The aim is to find the pressure at which the volume per atom of BaTi2PbO6 (P4/mmm) reaches 11.469 Å³ within 0.040 Å³. Each run uses PBEsol in VASP 6.6.1. Only the settings 0, 5, 10 and 15 GPa are available for calculation.

A first calculation at 0 GPa gives 12.295 Å³. The search has so far given a value that is too high. We used the fact that pressure lowers the volume per atom to choose the next setting. That setting is 5 GPa. The result is 11.985 Å³. Drawing a straight line through the last two runs gives about 13.3 GPa. At 15 GPa, the nearest available setting, the result is 11.469 Å³. The deviation from 11.469 Å³ is within the tolerance. In total, the search took three runs.